## Screening crystals of space group P3m1 that contain selenium by Debye temperature

Target: Debye temperature of 268 K, tolerance 6 K, among 11 crystals of space group P3m1 that contain selenium. Debye temperature is computed per candidate, using PET-OMAD-S in UPET. Volume per atom of the candidates, from earlier calculations:

| candidate | volume per atom (Å³) |
|---|---|
| ZnCd5SeS5 | 24.348 |
| Zn2SeS | 20.763 |
| Mg3Te2Se | 30.805 |
| BeCd3TeSe3 | 26.598 |
| Hg4TeSe2S | 29.304 |
| Be5CdSe6 | 18.533 |
| Cd3Te2Se | 32.144 |
| Zn3CdSe4 | 23.757 |
| ZnCd2TeSe2 | 28.068 |
| Hg3SeS2 | 26.453 |
| Cd5HgSeS5 | 25.386 |

Among crystals of space group P3m1 that contain selenium, earlier results link a larger volume per atom to a lower Debye temperature in most cases. The search uses this to pick the next candidate. Starting point Cd3Te2Se, result 165 K. This lies below the target. A crystal with a smaller volume per atom is tried next: ZnCd5SeS5, at 24.348 Å³. The result is 221 K. From a linear estimate, the target lies at a volume per atom of about 17.805 Å³. Be5CdSe6 has 18.533 Å³ and yields 358 K. Straight-line estimate for volume per atom: 22.353 Å³. Of the remaining crystals, Zn3CdSe4 (23.757 Å³) comes closest. Result 239 K. The last two points, joined by a straight line, reach the target at volume per atom ≈ 22.484 Å³. Next Zn2SeS (20.763 Å³): 308 K. Search closed without a match. From the results so far and the selection rule, the wanted crystal should have a volume per atom between 20.763 Å³ and 23.757 Å³, but none of the untried candidates falls in that range. Closest result: 239 K for Zn3CdSe4.